Our aim was to find a candidate among 12 crystals of two elements with a transverse speed of sound within 0.1 km/s of 3.0 km/s. The calculations were done one crystal at a time in UPET with PET-OMAD-S. The table below lists the mean nearest-neighbour distance of each candidate, taken from earlier calculations.

| candidate | structure | mean nearest-neighbour distance (Å) |
|---|---|---|
| Zr3Hg | Pm-3n | 2.839 |
| SiC3 | P-4m2 | 1.685 |
| CaSi2 | CdI2 type | 2.582 |
| K3Bi | P6_3/mmc | 3.566 |
| TlI | rock salt | 3.436 |
| SrSi2 | CdI2 type | 2.642 |
| BeSe | zinc blende | 2.222 |
| RbI | CsCl type | 3.770 |
| NbSi | Cmmm | 2.578 |
| Ta2Co | I4/mcm | 2.543 |
| TaMo | CsCl type | 2.767 |
| NaPt2 | cubic Laves | 2.796 |

Among crystals of two elements, earlier results show that a lower transverse speed of sound is mostly found where the mean nearest-neighbour distance is larger. This guided our choice.

The first candidate is TlI, and its transverse speed of sound comes out as 0.9 km/s. The result is too low. Zr3Hg, with a mean nearest-neighbour distance of 2.839 Å, is a candidate with a smaller mean nearest-neighbour distance, and it gives 2.4 km/s. A straight line through the last two results puts the target at a mean nearest-neighbour distance of about 2.600 Å. Of the candidates left, CaSi2 comes nearest (2.582 Å), and it gives 3.2 km/s. The linear estimate from the last two results is a mean nearest-neighbour distance of about 2.646 Å. We chose SrSi2, the nearest of those left at 2.642 Å, and got 3.0 km/s. Since this is within the tolerance of the target, we can stop here.